**Strain along [100] under uniaxial stress as a handle on the density of SrSnO3 (Imma)**

At which strain along [100] under uniaxial stress does the density of SrSnO3 (Imma) come to 6.123 g/cm³, within 0.004 g/cm³? Calculations with PET-OMat-S in UPET answer this. Keep in mind that calculations are possible at 0, +0.8, +1.6 and +2.4 % only.

Starting at +0.8 %, the result is 6.098 g/cm³. So far the result is too low, and it is known that stretching a crystal usually lowers its density. The search therefore continues with 0 % and obtains 6.125 g/cm³. So the answer is 0 %, where the value is 6.125 g/cm³. It took two runs to reach 6.123 g/cm³. An interpolated setting for exactly 6.123 g/cm³ would be about +0.059 %.